Calculations with PBEsol, performed in VASP, are used to locate the pressure at which CaTi2PbO6 (P4/mmm) has a density of 6.23 g/cm³, within 0.01 g/cm³. Within this study, a crystal can be computed at 0, 1.5, 3 and 4.5 GPa only.

Starting at 1.5 GPa gives a value of 6.28 g/cm³. It is well established that pressure raises the density. As the current result was too high, the setting 0 GPa was the sensible next choice, and it returned 6.23 g/cm³. This meets the target within the tolerance, and two runs were needed in all.